A target elastic constant C13 sought within crystals of space group I-4m2 that contain arsenic

From a set of 12 crystals of space group I-4m2 that contain arsenic, a crystal with an elastic constant C13 of 43.2 GPa (tolerance 1.0 GPa) is sought. The calculations are carried out with PBEsol in VASP, for one candidate at a time.

The mean nearest-neighbour distance of each candidate is known from earlier calculations and is listed below.

\begin{tabular}{lr}
\hline
candidate & mean nearest-neighbour distance (Å) \\
\hline
Al3As2P & 2.42 \\
AlGa2As3 & 2.45 \\
Ga2BAsP2 & 2.22 \\
In5As4P & 2.61 \\
In2BAsP2 & 2.33 \\
Al2GaAs2N & 2.21 \\
Al2BAsP2 & 2.23 \\
Al2InSbAs2 & 2.54 \\
Al2Ga2B3As7 & 2.25 \\
Al2AgAsSe2 & 2.46 \\
AlIn2Sb2As & 2.67 \\
InB2AsP2 & 2.11 \\
\hline
\end{tabular}

The search is guided by earlier results for crystals of space group I-4m2 that contain arsenic: in these, a larger mean nearest-neighbour distance is mostly accompanied by a lower elastic constant C13.

Calculated first, Al3As2P gives an elastic constant C13 of 58.2 GPa. With the value too high, AlIn2Sb2As is chosen next for its larger mean nearest-neighbour distance of 2.67 Å. The calculation returns 38.5 GPa. A straight line through the last two results puts the target at a mean nearest-neighbour distance of about 2.61 Å. Among the remaining candidates, In5As4P comes nearest, with 2.61 Å, and it gives 45.7 GPa. After three runs, the search is closed without a result. The rule used to select candidates, taken together with the values already computed, places the required mean nearest-neighbour distance between 2.61 Å and 2.67 Å. No untried candidate lies in this range. Of the crystals examined, In5As4P came nearest, with 45.7 GPa.